Among 12 crystals that contain zirconium, we seek one whose Debye temperature equals 366 K within 10 K, evaluating the candidates one after another with PBEsol in the unnamed code.

For each candidate, the volume per atom has already been calculated, and these values are collected in the following table.

| candidate | structure | volume per atom (Å³) |
|---|---|---|
| Zr3HfSi8 | Cm | 16.20 |
| ZrHfSi4 | P-1 | 16.09 |
| ZrTiGe | R3m | 19.62 |
| ZrTi3Co4Sb4 | P-43m | 16.89 |
| ZrTiGe2 | P-6m2 | 17.43 |
| ZrHfC | R3m | 16.34 |
| Zr2TiMoN4 | P3m1 | 10.91 |
| SrZrSi2 | Amm2 | 21.89 |
| Zr2InC | P6_3/mmc | 17.92 |
| ZrNb2CN2 | P3m1 | 11.14 |
| ZrVWC2 | R3m | 11.98 |
| ZrNbMo2 | Heusler | 17.04 |

The choice of candidates was guided by earlier results for crystals that contain zirconium, in which a larger volume per atom mostly came with a lower Debye temperature.

The first candidate is ZrVWC2, whose Debye temperature comes out as 551 K. The value exceeds the target, so the next candidate has a larger volume per atom. This is Zr3HfSi8, with 16.20 Å³, and it gives 547 K. This is too high, so a crystal with a larger volume per atom comes next: SrZrSi2, whose volume per atom is 21.89 Å³. It gives 365 K. This is the crystal that was sought, and the search ends here.